Pressure required for a given change in volume per atom of ZrAl4C4 (P-3m1)

Target: change in volume per atom of ZrAl4C4 (P-3m1) equal to -7.675 % ± 0.300 %, varying the pressure. Method: PBE, run in the unnamed code. Calculations are available only at the following settings: 4, 8, 12 and 16 GPa.

At 12 GPa the calculation yields -5.942 %. Result above target, direction unknown. Second run at 8 GPa: -4.149 %. From the last two runs a linear estimate gives about 15.9 GPa, so the next run is at 16 GPa, the nearest setting to it. It returns -7.588 %. The tolerance is met, and no further runs are needed. The search took three runs.